# Screening crystals of space group P3m1 by minimum optical phonon frequency

We screen 15 crystals of space group P3m1 for a minimum optical phonon frequency of 165.94 cm⁻¹, with a tolerance of 4.00 cm⁻¹. Each calculation uses PBE in VASP and treats a single candidate.

Previous calculations provide the bulk modulus for all candidates. The table below collects them.

| candidate | bulk modulus (GPa) |
|---|---|
| Zn2BeSeS2 | 70.0 |
| K2Sn2SbAs | 22.5 |
| Sc2AlInN4 | 143.7 |
| YGaO3 | 69.9 |
| BaZn2TeC | 49.9 |
| TaNbGe | 155.9 |
| GaInAsP | 57.7 |
| Al2BP2N | 108.9 |
| B4AsPN2 | 195.6 |
| AlMoN2 | 206.9 |
| ScInN2 | 129.5 |
| YScInN3 | 170.4 |
| Cd4Hg2Se5S | 45.2 |
| Mg3Cd3SeS5 | 52.8 |
| VAlC2 | 162.7 |

Earlier results for crystals of space group P3m1 show that a higher bulk modulus mostly goes with a higher minimum optical phonon frequency. This trend guides the choice of candidates.

1. The search begins with Mg3Cd3SeS5. Its minimum optical phonon frequency is 32.90 cm⁻¹.
2. The value lies below the target, so we move to a higher bulk modulus. AlMoN2 has 206.9 GPa and gives 165.80 cm⁻¹.

This lies within the tolerance, so this crystal is the one looked for.